# Identifying a crystal with a given net spin moment per atom among crystals of space group Im-3m

We search 13 crystals of space group Im-3m for one with a net spin moment per atom of 2.094 μB within 0.090 μB, calculating net spin moment per atom with PBE in GPAW 26.7.0 for one candidate at a time. Previously calculated volumes per atom for all candidates are as follows.

```json
[
  {"candidate": "CoRu7", "volume per atom (Å³)": 13.92},
  {"candidate": "Fe7Ni", "volume per atom (Å³)": 11.69},
  {"candidate": "Fe7Co", "volume per atom (Å³)": 11.57},
  {"candidate": "CoW7", "volume per atom (Å³)": 15.60},
  {"candidate": "Fe5Pt3", "volume per atom (Å³)": 13.79},
  {"candidate": "Zn4Cr3Cu", "volume per atom (Å³)": 14.06},
  {"candidate": "HfAl3Co4", "volume per atom (Å³)": 12.81},
  {"candidate": "TiAl3Co4", "volume per atom (Å³)": 12.04},
  {"candidate": "Zn4Fe3Cu", "volume per atom (Å³)": 12.91},
  {"candidate": "Fe4Co3Ni", "volume per atom (Å³)": 11.58},
  {"candidate": "Al3FeCo4", "volume per atom (Å³)": 11.63},
  {"candidate": "MnGa4", "volume per atom (Å³)": 17.71},
  {"candidate": "Fe5Ni3", "volume per atom (Å³)": 11.69}
]
```

Among crystals of space group Im-3m, previous calculations indicate that those with a larger volume per atom mostly have a smaller net spin moment per atom, which is used to select the next candidate.

1. The first candidate, Zn4Cr3Cu, gives a net spin moment per atom of 0.000 μB.
2. The value falls short of the target. Fe4Co3Ni, whose volume per atom is smaller at 11.58 Å³, is calculated next. It gives 2.125 μB.

This crystal meets the criterion. The search ends after two runs.